Using PET-OMAD-S in UPET, I calculate the transverse speed of sound of one candidate at a time, looking among 11 crystals of space group P2_1/c for a value of 2.23 km/s within 0.10 km/s. For each candidate, the mean nearest-neighbour distance is already known from earlier calculations:

| candidate | mean nearest-neighbour distance (Å) |
|---|---|
| OsAsS | 2.343 |
| Pt5S4 | 2.340 |
| MgBeTe4 | 2.681 |
| ZrSe2 | 2.665 |
| WSe3 | 2.450 |
| OsP4 | 2.217 |
| TiO2 | 1.910 |
| RuAsS | 2.325 |
| Ag2Te | 2.829 |
| PdPtTe4 | 2.717 |
| ZrS2 | 2.534 |

Guide for the choice: in earlier results for crystals of space group P2_1/c, crystals with a larger mean nearest-neighbour distance have mostly had a lower transverse speed of sound.

My first run is for PdPtTe4. The transverse speed of sound is 1.45 km/s. That is too low, so I turn to a crystal with a smaller mean nearest-neighbour distance: WSe3, at 2.450 Å. It gives 1.78 km/s. The result is below the target. Next is Pt5S4, whose mean nearest-neighbour distance is smaller at 2.340 Å. It gives 2.18 km/s. It matches the target of 2.23 km/s, and I stop after three runs.